# Films with (010) faces screened for a given electron affinity

The question was which of 14 films with (010) faces would give an electron affinity of 3.71 eV, with a tolerance of 0.10 eV. Candidates were calculated one after the other with HSE06@PBE in GPAW. All structures used here had first been relaxed with PBEsol. We started from the band gap of the candidates, which earlier calculations had already provided, as given below.

```
candidate	crystal structure	film	band gap (eV)
Al2GaN3(010)	Imm2	14.1 Å	3.6
BiSbSe3(010)	Cc	7.5 Å	1.7
CsRbSiI5Br(010)	Imm2	4.0 Å	1.9
Pb2Bi2Te5(010)	Cm	12.7 Å	1.4
Li5BrCl4(010)	Immm	10.3 Å	6.0
Al2In3SbP4(010)	Cm	4.1 Å	2.3
AlGaAsP(010)	Pmc2_1	13.6 Å	1.7
Al2InAs2P(010)	Cm	4.1 Å	2.6
AlInAsP(010)	Cc	12.2 Å	1.8
RbInBr4(010)	P2_1/c	10.8 Å	3.5
GaInN2(010)	Pmc2_1	11.7 Å	1.4
ZnGeN2(010)	Pna2_1	9.6 Å	3.0
ZnCd2SeS2(010)	Imm2	12.1 Å	2.4
Li4BrCl3(010)	C2/m	9.1 Å	5.9
```

Among films with (010) faces, earlier results indicated that the electron affinity was mostly smaller where the band gap was larger. The search was guided by this.

We started with CsRbSiI5Br(010), which gave 4.24 eV. With the result too high, we chose Al2InAs2P(010), whose band gap of 2.6 eV was larger. Its calculation gave 3.38 eV. A linear estimate from the last two results placed the target near a band gap of 2.3 eV. The closest remaining candidate was Al2In3SbP4(010) (2.3 eV), which gave 3.61 eV. This crystal met the requirement, and no further candidates were checked.